This exercise looks for an estimated Vickers hardness of 19 GPa, within 1 GPa, among 13 crystals that contain nitrogen. Candidates are run one after the other with PET-OMAD-S in UPET. The table below lists the volume per atom of each candidate from earlier calculations.

| candidate | volume per atom (Å³) |
|---|---|
| Ga6AsPN4 (P3m1) | 14.25 |
| Si3Ge2SnN8 (Pm) | 11.95 |
| Si2CN4 (P2_1/m) | 9.01 |
| Ga8SbP5N2 (R3m) | 18.67 |
| GaIn3AsN3 (Amm2) | 17.14 |
| Al2Ga2P3N (Pm) | 17.77 |
| AlGa2BN4 (Cm) | 9.69 |
| GaB2PN2 (P3m1) | 9.67 |
| Al4As2PN (R3m) | 18.89 |
| AlGa2In3N6 (Cm) | 13.18 |
| SiGeSnN4 (Pm) | 13.01 |
| Ge2SnN4 (Imma) | 11.03 |
| Al2GaIn3N6 (P3m1) | 13.10 |

The search is guided by earlier results for crystals that contain nitrogen: where the volume per atom is larger, the estimated Vickers hardness is mostly lower.

1. First we calculate Al2GaIn3N6: the estimated Vickers hardness is 10 GPa.
2. The result falls short of the target. We pick a crystal with a smaller volume per atom, GaB2PN2 at 9.67 Å³, and obtain 17 GPa.
3. Since the value is below the target, the next choice is Si2CN4, whose volume per atom is smaller at 9.01 Å³. The result is 19 GPa.

This is the crystal the search was looking for.